## Screening crystals of space group R-3 for a target minimum direct gap

I was looking for one among 10 crystals of space group R-3 with a minimum direct gap of 5.03 eV, to within 0.10 eV. Each candidate was calculated in turn in VASP 6.6.1 using HSEsol. All structures had been relaxed with PBEsol first, and the calculations here were done on those.

Each candidate's mean atomic mass was known in advance and is given here.

```
candidate  mean atomic mass (u)
Sc2O3                        28
In6WO12                      56
BaZrB2O6                     35
BaSnB2O6                     37
C                            12
Hf3GeO8                      61
GeSn3O8                      46
MgSiO3                       20
La2ScAlO6                    45
CdTiO3                       42
```

Earlier results for crystals of space group R-3 showed that those with a higher mean atomic mass mostly had a smaller minimum direct gap, so I used that to guide the choice.

I started with GeSn3O8, which gave 2.51 eV.

The result fell short, so the next pick was MgSiO3, which has a lower mean atomic mass (20 u). That gave 8.04 eV.

A linear estimate from the previous two results put the target at a mean atomic mass near 34 u. Next was BaZrB2O6, whose mean atomic mass of 35 u was the closest left, and it came out at 6.11 eV.

Joining the last two results with a straight line gave about 43 u for the mean atomic mass needed. I picked CdTiO3 (42 u), the nearest one left, and got 4.72 eV.

From a linear estimate based on the last two results, the target corresponded to a mean atomic mass of roughly 40 u. The closest remaining candidate was BaSnB2O6, at 37 u, which gave 5.93 eV.

No untried candidate had a mean atomic mass between 37 u and 42 u, which is where the results and the search rule placed the crystal we were after. I closed the search at that point. The closest value came from CdTiO3, at 4.72 eV.